We want the biaxial strain in the (10-10) plane at which BN (wurtzite) has a density of 3.415 g/cm³, to within 0.008 g/cm³, and we find it with r2SCAN+D3(BJ)-ATM calculations in the unnamed code. Runs are possible at -0.8, 0, +0.8 and +1.6 %, and at no other settings.

We start at 0 % and get 3.510 g/cm³. Physics gives a clear hint here, since stretching a crystal usually lowers its density. As the value so far is too high, the next step is +0.8 %, which yields 3.460 g/cm³. The linear estimate from the last two runs is about +1.52 %. The nearest setting to that is +1.6 %, and the run there gives 3.411 g/cm³. This is close enough to the target of 3.415 g/cm³, and the search stops.